Which of 8 crystals of space group Fm-3m has a minimum direct gap of 3.8 eV, within 0.1 eV? We calculate the minimum direct gap for one candidate at a time with SCAN+rVV10 in VASP. The table below summarizes what earlier calculations give for the formation energy of each candidate.

| candidate | formation energy (eV/atom) |
|---|---|
| Ba2YSbO6 | -3.085 |
| GeF3 | -2.412 |
| Ba2LuSbO6 | -3.073 |
| Ba2LaSbO6 | -2.987 |
| SnF3 | -2.539 |
| PbF3 | -2.191 |
| LaTaSn2O6 | -2.254 |
| SiF3 | -2.742 |

For crystals of space group Fm-3m, a higher formation energy has mostly gone along with a smaller minimum direct gap in earlier results. That trend guides which candidate to try.

The search opens with SiF3, and its minimum direct gap is 4.7 eV.

That is too high, so we turn to a crystal with a higher formation energy: SnF3, whose formation energy is -2.539 eV/atom. It gives 3.8 eV.

That settles it: this is the crystal the search set out to find.